Among 12 crystals that contain sulfur, which one has a transverse speed of sound of 3.266 km/s, within 0.070 km/s? PET-MAD-S 1.6 calculations in UPET 0.3.1 are run for one candidate at a time. From earlier calculations, the candidates have the following values of volume per atom.

```
candidate          volume per atom (Å³)
ZnHg2Te2S (Cm)                    29.64
Sr3CaS4 (Pm-3m)                   26.62
Cd2PbSe2S (P-3m1)                 23.98
Cd6Te5S (P-4m2)                   33.39
Sn3SeS2 (P-3m1)                   25.60
Hg3PbS4 (P-43m)                   28.28
W2S3O3 (Fmmm)                     18.81
Zn5HgTe5S (P3m1)                  28.08
ScAgS2 (P-42_1m)                  19.37
CdCu2SnSe2S2 (C2)                 22.84
InAuS3 (Cc)                       24.17
HfSiS (P4/nmm)                    16.56
```

For crystals that contain sulfur, earlier results indicate that the transverse speed of sound is mostly lower where the volume per atom is larger. The search uses this to decide which candidate to try.

Run 1 is Zn5HgTe5S. Its transverse speed of sound comes out as 1.935 km/s.

Too low. Next is a crystal with a smaller volume per atom, ScAgS2 at 19.37 Å³. Result: 2.791 km/s.

The result is below the target. HfSiS has a smaller volume per atom (16.56 Å³) and is tried next. It gives 3.361 km/s.

A straight line through the last two results puts the target at a volume per atom of about 17.03 Å³. Of the candidates left, W2S3O3 comes nearest, with 18.81 Å³. It gives 3.264 km/s.

That matches 3.266 km/s. Search done after four runs.